Matching a target electron affinity among films with (110) faces

Among 9 films with (110) faces, we look for one with an electron affinity of 4.145 eV, within 0.090 eV, calculating each candidate separately with HSE06+D3(BJ) in VASP. The structures used here come from an earlier relaxation with r2SCAN.

Below, the band gap of each candidate is given as found in earlier calculations.

| candidate | crystal structure | film | band gap (eV) |
|---|---|---|---|
| BeSnAs2(110) | I-42d | 15.8 Å | 1.0 |
| MgO(110) | zinc blende | 21.2 Å | 4.5 |
| CdGeAs2(110) | I-42d | 4.2 Å | 1.5 |
| RbKIBr(110) | P4/mmm | 6.9 Å | 5.1 |
| LiGe2N3(110) | Cmc2_1 | 14.3 Å | 3.9 |
| InAs(110) | zinc blende | 6.4 Å | 1.1 |
| CdSnAs2(110) | I-42d | 4.3 Å | 1.7 |
| Ca2AuN(110) | Cmcm | 10.3 Å | 0.3 |
| CdO(110) | zinc blende | 10.8 Å | 1.5 |

For films with (110) faces, earlier results suggest that the band gap and the electron affinity tend to move in opposite directions. Candidates with a larger band gap are therefore expected to have a smaller electron affinity.

The search begins with LiGe2N3(110). Its electron affinity is 2.619 eV. The value falls short of the target, so the next choice is CdGeAs2(110), whose band gap is smaller at 1.5 eV. Its result is 4.166 eV. This crystal is the one that was looked for, and the search ends here.